Using PBEsol in VASP, I searched for the pressure at which ZrTiO4 (P-4m2) has a minimum direct gap of 2.44 eV, to within 0.01 eV. The available runs cover 0, 5, 10 and 20 GPa and nothing in between.

My first calculation is at 10 GPa. It gives 2.47 eV.

That is too high, and one run does not tell me which way to go, so I try 5 GPa next. It gives 2.44 eV.

This result meets the target within the tolerance, and two runs were enough.